The aim was to find the biaxial strain in the (0001) plane at which the band gap of MoSe2 (P6_3/mmc) reached 1.10 eV, within 0.01 eV. Each run was an HSE06@PBE calculation in GPAW 26.7.0. Before these calculations, all structures were relaxed with PBE+D3(BJ). Runs were possible only at -3, -1.5, 0, +1.5 and +3 %.

The starting point was 0 %, where the value came out as 1.15 eV.

The result lay above the target, and a second point was needed to find the direction. At +3 % the value was 1.10 eV.

The result matched the target of 1.10 eV within the tolerance, and no further runs were made.